## Setting the band gap of W3MoS8 (Pmm2) by biaxial strain in the (010) plane

The aim here is to find the biaxial strain in the (010) plane at which W3MoS8 (Pmm2) has a band gap of 1.571 eV, give or take 0.002 eV. Each run uses GFN1-xTB in tblite. The available settings are limited to -1.5, -1, -0.5 and 0 %.

The search opens with a run at -1.5 %. The result is 1.577 eV. Run one used an extreme setting, and its value was too high. That leaves settings on one side only, and -1 % comes next, giving 1.568 eV. No setting hits the target. -1.5 % and -1 % are neighbouring settings whose results bracket 1.571 eV, but neither is within tolerance. The closer one is -1 %, at 1.568 eV, and a straight line between the two results crosses 1.571 eV at about -1.17 %.